Finding a crystal with a given defect formation energy among boron interstitials

The question here is which of 11 boron interstitials has a defect formation energy of 4.974 eV, within 0.200 eV. The defect formation energy is calculated with PBEsol in VASP, one candidate at a time. The maximum shift of a host atom of each candidate is known from earlier calculations and is listed below.

| candidate | crystal structure | defect | max. shift of a host atom (Å) |
|---|---|---|---|
| ZrB2 | P6/mmm | B interstitial, cell of 25 atoms | 0.705 |
| ScTi2Pt9 | P4/mmm | B interstitial, cell of 25 atoms | 0.143 |
| Ga3B2As5 | R3m | B interstitial, cell of 31 atoms | 0.940 |
| OsO2 | rutile | B interstitial, cell of 25 atoms | 0.341 |
| TaNbN2 | P-3m1 | B interstitial, cell of 33 atoms | 1.507 |
| RhO2 | P4_2/mnm | B interstitial, cell of 25 atoms | 0.313 |
| Al7Cu | Pmmm | B interstitial, cell of 33 atoms | 0.164 |
| ZrSi2 | Cmcm | B interstitial, cell of 31 atoms | 0.295 |
| ZrCu5 | F-43m | B interstitial, cell of 25 atoms | 0.504 |
| WC | WC type | B interstitial, −1.5% biaxial strain in the (0001) plane, cell of 37 atoms | 0.060 |
| B5As2P3 | R3m | B interstitial, cell of 41 atoms | 0.785 |

For boron interstitials, earlier results suggest that a larger maximum shift of a host atom usually comes with a higher defect formation energy, and the search follows this.

1. For the first candidate, the B interstitial in Al7Cu, the defect formation energy comes out as 1.279 eV.
2. The value lies below the target. The next candidate, the B interstitial in B5As2P3, has a larger maximum shift of a host atom of 0.785 Å and yields 4.871 eV.

The search therefore ends with this crystal.